The question in this part is which of 11 crystals that contain fluorine has an elastic constant C11 of 125.84 GPa, within 4.00 GPa, where the elastic constant C11 is calculated for one candidate at a time with SevenNet-0 in SevenNet.

Earlier calculations provide the volume per atom of all the candidates, and these values are collected in the following table.

```
candidate         structure  volume per atom (Å³)
CaZrO2F2                R3m                 12.80
TiSnF6                Fm-3m                 19.91
Cd3Br4F2             I4/mmm                 31.41
Na2LiFeF6             P-3m1                 13.83
CsCdF3     cubic perovskite                 19.06
K2LiFeF6              P-3m1                 15.08
MgMn2F6               P-3m1                 11.46
K2CoAgF6              Fm-3m                 15.22
InCuF4                 R-3m                 12.77
LiSbF4                 R-3m                 13.23
Rb2SiF6               Fm-3m                 17.66
```

For crystals that contain fluorine, earlier results indicate that a larger volume per atom usually goes together with a lower elastic constant C11. This helped in deciding which candidate to try.

I started with Cd3Br4F2, and its elastic constant C11 comes out as 38.06 GPa.

Since the result is too low, I chose a crystal with a smaller volume per atom next, namely CsCdF3 (19.06 Å³), and it gives 92.64 GPa.

A straight line through the last two results puts the target at a volume per atom of about 11.55 Å³. Of the remaining candidates, MgMn2F6 comes closest with 11.46 Å³, and it gives 123.53 GPa.

This is close enough to the target of 125.84 GPa, so this crystal is the one that was sought, found after three runs.